Selecting a crystal by minimum direct gap from crystals that contain oxygen

The goal is a minimum direct gap of 5.4 eV, with a tolerance of 0.2 eV. We go through 11 crystals that contain oxygen one at a time and calculate the minimum direct gap with HSE03 in VASP. Before these calculations, we relax all crystal structures with r2SCAN.

The following table gives the mean atomic mass of the candidates, known before the search.

| candidate | structure | mean atomic mass (u) |
|---|---|---|
| Li2NbBiO6 | Fm-3m | 41.18 |
| MgZnO2 | R3m | 30.42 |
| BaCaHf2O6 | Amm2 | 63.04 |
| Ti2SiGeO8 | Imm2 | 27.04 |
| Ag2PbO2 | C2/c | 90.99 |
| ZrHf2TiO8 | C222 | 52.01 |
| ZrHfTi2O8 | Imm2 | 41.12 |
| Sc2Si2O7 | Fd-3m | 23.46 |
| Si2GeO6 | C2 | 24.98 |
| YPO4 | I4_1/amd | 30.65 |
| WPb3O6 | Fm-3m | 90.14 |

The search draws on earlier results for crystals that contain oxygen, which show that a higher mean atomic mass mostly comes with a smaller minimum direct gap.

A calculation on YPO4 opens the search and returns 7.7 eV. To bring the result down toward the target, we choose a higher mean atomic mass: BaCaHf2O6 with 63.04 u, giving 5.4 eV. This crystal is the one the search looks for, so the search ends here.